The question addressed by these PBE calculations in SIESTA is at which biaxial strain in the (111) plane the density of states near the Fermi level of V3Si (Pm-3n) equals 1.422 states/eV per atom, within a tolerance of 0.008 states/eV per atom. Runs can be performed at -3, -2, -1 and 0 %, and at no settings in between.

Starting from 0 %, the first result is 1.512 states/eV per atom. The opening run sat at one end of the available settings, and the value it produced was too high. The remaining candidates all lie on one side, so -1 % comes next. Its result is 1.485 states/eV per atom.

From the last two runs, a linear estimate puts the target at about -3.3 %. The closest setting available is -3 %, and there the result is 1.348 states/eV per atom. A linear estimate from the last two results places the target near -1.9 %, so the next run is at -2 %, the closest available setting. It yields 1.423 states/eV per atom. The result lies within the tolerance, and the search is complete after four runs.